Finding the strain along [100] under uniaxial stress that gives Ba2ScTaO6 (Pmm2) a set uniaxial stress

At which strain along [100] under uniaxial stress would the uniaxial stress of Ba2ScTaO6 (Pmm2) come to 7.68 GPa, within 0.80 GPa? We answered this with r2SCAN runs in GPAW 26.7.0. Only the settings -3, -1.5, +1.5 and +3 % were accessible to the calculations.

We started at -1.5 %, which gave -4.34 GPa. The value was too low. Since more stretching needs more tensile stress, the next run used +1.5 %, which gave 3.92 GPa. From a straight line through the last two points, the target lay at about +2.9 %. The run at +3 %, the nearest setting, gave 7.28 GPa. It was within the tolerance, so the search stopped there.